The task is to find which of 11 crystals of four elements has a Debye temperature of 257 K, within 20 K. The Debye temperature is computed with PET-OMAD-S in UPET 0.3.1, one candidate at a time. The candidates and their known mean atomic mass are listed below.

| candidate | structure | mean atomic mass (u) |
|---|---|---|
| AlIn3Sb3P | P3m1 | 96 |
| MgCdTeSe | P4/mmm | 86 |
| Zr3Hf3Al6C10 | P3m1 | 50 |
| GaIn2Sb2P | I-4m2 | 96 |
| TaNbCN | R-3m | 75 |
| Mg3Zn3TeS5 | P3m1 | 46 |
| Hf3VC2N2 | P3m1 | 80 |
| TiNbAlC | P3m1 | 45 |
| Zr3Hf3WN7 | I4mm | 78 |
| Mg2ZnCuS4 | P4mm | 38 |
| AlGaIn4As6 | P3m1 | 84 |

Earlier results for crystals of four elements show that those with a higher mean atomic mass mostly have a lower Debye temperature. We use this to guide the choice of the next candidate.

We start with TaNbCN. It gives 545 K.

That is above the target, so the next candidate should have a higher mean atomic mass: AlIn3Sb3P, whose mean atomic mass is 96 u. It gives 219 K.

The result falls short, so we pick MgCdTeSe, with a lower mean atomic mass of 86 u. Its result is 255 K.

That result is within the tolerance, so this crystal is the one sought.